To identify which of 8 crystals that contain sodium reaches an electronic permittivity of 2.25 within 0.08, the electronic permittivity is calculated candidate by candidate with EV93 as implemented in VASP. The geometries used here had been obtained beforehand by relaxation with PBEsol. For each candidate, the band gap obtained in earlier calculations is given in the table below.

| candidate | structure | band gap (eV) |
|---|---|---|
| Na2InH4ClO4 | P4/nmm | 4.0 |
| NaAlSe2 | I-42d | 3.3 |
| Na2AlH4ClO4 | P4/nmm | 5.4 |
| NaMg2AlSe4 | I-42m | 3.3 |
| Na2ScH4ClO4 | P4/nmm | 5.3 |
| NaAl2AgSe4 | I-4 | 2.3 |
| Na2BH4ClO4 | P4/nmm | 5.6 |
| Na2GaH4ClO4 | P4/nmm | 4.9 |

For crystals that contain sodium, it is known from earlier results that the electronic permittivity is mostly lower where the band gap is larger. This relation served as a guide in the search.

For NaAl2AgSe4, the first crystal calculated, the electronic permittivity comes out as 5.23. To lower the result, a crystal with a larger band gap is selected: Na2ScH4ClO4 (5.3 eV). Its calculation yields 2.42. The result lies above the target. Accordingly, Na2AlH4ClO4, whose band gap of 5.4 eV is larger, is calculated next and gives 2.27. This crystal meets the target within the tolerance and is thus the one being looked for.